We want the density of Hf3P2Se2S (Amm2) to be 8.352 g/cm³, within 0.030 g/cm³, and vary the pressure to get there. The calculations use PET-OMat-S in UPET. Possible runs are restricted to the settings 0, 1.5, 3, 4.5 and 6 GPa.

A first calculation at 0 GPa gives 7.972 g/cm³. The value so far is too low. Since pressure raises the density, the next setting should lie on the side that corrects this, so the next run uses 1.5 GPa. It gives 8.104 g/cm³.

A straight line through the last two runs reaches the target at about 4.3 GPa. The nearest available setting is 4.5 GPa, which gives 8.357 g/cm³. That is close enough to the target 8.352 g/cm³, and the search ends after three runs.